Candidates: 12 crystals that contain arsenic. Target density 5.389 g/cm³ ± 0.100 g/cm³. One calculation per candidate, r2SCAN, VASP 6.6.1.

Mean atomic mass is available for every candidate:

| candidate | structure | mean atomic mass (u) |
|---|---|---|
| MoSiAs | P4/nmm | 66 |
| Al4GaAs3N2 | I-4m2 | 43 |
| NiPt3As8 | R-3 | 104 |
| Ga3InAsP3 | Amm2 | 61 |
| In3AsP2 | Cm | 80 |
| KCo2As2 | I4/mmm | 61 |
| NbAs2 | Pa-3 | 81 |
| Al4Sb3As | P-43m | 69 |
| Al4B3As6N | R3m | 43 |
| Ga3In4As6P | R3m | 82 |
| Ga5BAs6 | P3m1 | 67 |
| MgScTaAs | Pmmn | 81 |

Previous results for crystals that contain arsenic: higher mean atomic mass, mostly higher density. Used to order the candidates.

First candidate: Al4B3As6N. Density: 4.177 g/cm³. To bring the result up, KCo2As2 is calculated next, with a higher mean atomic mass of 61 u. It gives 5.322 g/cm³. Accepted as the crystal looked for. Total: two runs.